Finding the pressure that gives Cd4Te2SeS (Pm) a wanted change in volume per atom

For Cd4Te2SeS (Pm), we look for the pressure that brings the change in volume per atom to −4.26 %, within 0.20 %. Each setting is calculated with PBE, using ABINIT. The available settings are 0.5, 1, 1.5 and 2 GPa. Runs at other values are not possible.

A first calculation at 0.5 GPa gives −1.18 %. Next run: 1.5 GPa, which gives −3.34 %. It was chosen because the first run used a setting at one end of the range and gave too high a value, so all remaining candidates lie on one side. From the last two results, a straight line meets the target at roughly 1.93 GPa. The run at 2 GPa, the closest available, gives −4.31 %. The result falls within the tolerance. No further runs are needed.

The following table sets out each of these runs in the order in which it was made.

```
pressure (GPa)  change in volume (%)
0.5                            −1.18
1.5                            −3.34
2                              −4.31
```